So here's the problem: of 12 films that contain arsenic, which one has an electron affinity of 4.112 eV, to within 0.050 eV? We'll compute the electron affinity one candidate at a time, with PBE in SIESTA. One thing to keep in mind: the structures were relaxed beforehand with a different method, LDA. The table below lists the band gap for every candidate, taken from earlier calculations.

| candidate | crystal structure | film | band gap (eV) |
|---|---|---|---|
| In5SbAs2P2(100) | I-4m2 | 8.6 Å | 0.913 |
| AlGa4As3P2(11-20) | R3m | 3.9 Å | 1.777 |
| AlIn4As2P3(11-20) | R3m | 6.2 Å | 0.527 |
| Al4InSbAs4(010) | Imm2 | 4.1 Å | 1.504 |
| Ga2AsP(11-20) | R3m | 5.8 Å | 0.238 |
| AlInSbAs(11-20) | P3m1 | 6.4 Å | 0.451 |
| B3SbAs2(100) | Imm2 | 3.5 Å | 1.104 |
| InAs(11-20) | wurtzite | 4.3 Å | 1.849 |
| K2NiAs2(100) | Cmcm | 6.4 Å | 0.505 |
| Al3BAs4(11-20) | R3m | 7.7 Å | 0.890 |
| Ga3AlAs4(010) | Cm | 5.9 Å | 0.907 |
| Ga3As2N(11-20) | P3m1 | 7.4 Å | 0.966 |

Earlier results for films that contain arsenic show that those with a larger band gap mostly have a smaller electron affinity. That gives us a way to choose the next candidate.

We start with AlGa4As3P2(11-20), and its electron affinity comes out at 3.538 eV.

Since that's too low, we look for a smaller band gap. For Al4InSbAs4(010) the band gap is 1.504 eV, and the result is 3.483 eV.

The rule of thumb doesn't hold for Al4InSbAs4(010): the result got further from the target, so other things matter besides the band gap. We're under the target, so the next candidate should have a smaller band gap. B3SbAs2(100) has 1.104 eV, and it comes out at 3.990 eV.

The linear estimate says a band gap of about 1.008 eV. The best match left is Ga3As2N(11-20), with 0.966 eV, and it comes out at 4.044 eV.

If we draw a straight line through the last two points, the target sits at a band gap near 0.792 eV. The closest remaining candidate is Al3BAs4(11-20), at 0.890 eV, which gives 4.126 eV.

So this crystal is the match, and the search ends after five runs.